Using CP2K with rev-vdW-DF2, a series of runs for SrCN2 (R-3m) was made to locate the pressure that gives a band gap of 2.967 eV to within 0.020 eV. Only the settings 0, 2, 4, 6 and 8 GPa were accessible in the calculations.

The first run, at 6 GPa, gives 3.204 eV. With the result too high and no direction yet known, a second calculation at 4 GPa gives 3.128 eV.

The linear estimate based on the last two runs is about −0.2 GPa. Running at the nearest available setting, 0 GPa, yields 2.965 eV. Since this is within the tolerance, no further runs are needed, and the search is complete after three runs.